**The thickness of a film with (11-20) faces at which YGa2 (P6/mmm) reaches a target mean nearest-neighbour distance**

Which thickness of a film with (11-20) faces gives YGa2 (P6/mmm) a mean nearest-neighbour distance of 2.6959 Å, within 0.0010 Å? We address this with SevenNet-0 calculations in SevenNet 0.13.0. Calculations are available only at 6.3, 8.5, 10.6 and 12.7 Å.

At 6.3 Å, the first calculation yields 2.7239 Å. The opening run, at an extreme setting, returns too high a value. This leaves settings on one side only. With 8.5 Å, the result is 2.6993 Å. We are moving in the right direction. The step was too small, so we try 10.6 Å. The result is 2.6960 Å. The target is met at 10.6 Å, with 2.6960 Å. The search used three runs in total.